## Screening crystals that contain cadmium for a chosen formation energy

Among 13 crystals that contain cadmium, we look for a formation energy of −1.580 eV/atom within 0.070 eV/atom. Candidates are run one after another, with PBEsol in VASP.

Earlier calculations provide the following values of mean nearest-neighbour distance for the candidates.

<table>
<tr><th>candidate</th><th>structure</th><th>mean nearest-neighbour distance (Å)</th></tr>
<tr><td>CdPdP4</td><td>Pc</td><td>2.276</td></tr>
<tr><td>MgZn2CdS4</td><td>R3m</td><td>2.362</td></tr>
<tr><td>Cd2PbS3</td><td>I-4m2</td><td>2.584</td></tr>
<tr><td>Hf4Cd3SnO12</td><td>Im-3</td><td>2.137</td></tr>
<tr><td>Cd6As3P</td><td>R-3m</td><td>2.682</td></tr>
<tr><td>NaCd13</td><td>Fm-3c</td><td>2.925</td></tr>
<tr><td>CdGeAs4P2</td><td>P-6m2</td><td>2.603</td></tr>
<tr><td>Mg2Zn3Cd3O8</td><td>P3m1</td><td>2.004</td></tr>
<tr><td>MgZnCd4Te4Se2</td><td>P3m1</td><td>2.676</td></tr>
<tr><td>Mg5CdTe5Se</td><td>Cm</td><td>2.721</td></tr>
<tr><td>TbGaCd2</td><td>Heusler</td><td>3.032</td></tr>
<tr><td>Be2Cd3TeS4</td><td>I-4m2</td><td>2.343</td></tr>
<tr><td>MnCdSeS</td><td>Cm</td><td>2.422</td></tr>
</table>

In crystals that contain cadmium, a higher formation energy mostly goes with a larger mean nearest-neighbour distance, according to earlier results. This guides the search. For TbGaCd2, the first candidate, the formation energy is −0.231 eV/atom. Too high. Next is MnCdSeS, whose mean nearest-neighbour distance is smaller, at 2.422 Å. The result is −0.472 eV/atom. Since the result is too high, the next candidate has a smaller mean nearest-neighbour distance: Mg2Zn3Cd3O8, at 2.004 Å, giving −1.582 eV/atom. That is the crystal we were after. The search ends.